The task is to find the biaxial strain in the (0001) plane at which the minimum direct gap of ScGaCu2O4 (P-3m1) reaches 1.75 eV, within 0.03 eV. Calculations with r2SCAN in the unnamed code answer this. Calculations are available only at -3, -1.5, 0, +1.5 and +3 %.

A first calculation at 0 % yields 2.06 eV.

The result is too high. A single run cannot show the direction. The next run is at -1.5 %, and it gives 2.18 eV.

A straight line through the last two runs reaches the target at about +3.9 %. The nearest available setting is +3 %. It gives 1.75 eV.

The target of 1.75 eV is reached within the tolerance. The search ends after three runs.